## Selecting from crystals of four elements by Debye temperature

Which of the 15 crystals of four elements reaches a Debye temperature of 629 K, within 20 K? To answer this, SevenNet-0+D3(BJ) calculations in SevenNet 0.13.0 are run for one candidate at a time. For each candidate, the volume per atom is already known from earlier calculations:

| candidate | volume per atom (Å³) |
|---|---|
| Cd2HgSeS2 (Imm2) | 26.6 |
| ScAlGa2O6 (R3) | 10.0 |
| Be2HgSeS2 (Imm2) | 17.9 |
| Ca4SbAsO (I4mm) | 23.5 |
| MnZnCd2Te4 (Cm) | 31.7 |
| HfSiGe2O8 (C2/m) | 9.8 |
| Ba2TaAsO6 (Fm-3m) | 14.4 |
| KLiTa2O6 (Pmm2) | 12.7 |
| AlGaSbN3 (Cc) | 12.9 |
| La2AlGaO6 (R-3) | 11.4 |
| RbKMnF4 (I4mm) | 17.6 |
| AlGaSbAs (P3m1) | 25.7 |
| NaYSO (Pmm2) | 22.5 |
| InCdBiTe (R3m) | 36.7 |
| LiTi2BiO6 (P4/mmm) | 11.5 |

In earlier results for crystals of four elements, the Debye temperature is mostly lower where the volume per atom is larger. This is used to choose the next candidate.

Starting with La2AlGaO6, the calculation gives 425 K. This is too low, so a crystal with a smaller volume per atom is next: HfSiGe2O8, with 9.8 Å³. It gives 656 K. With the result too high, ScAlGa2O6 is chosen for its larger volume per atom of 10.0 Å³. It yields 633 K. With this result, the crystal sought has been found.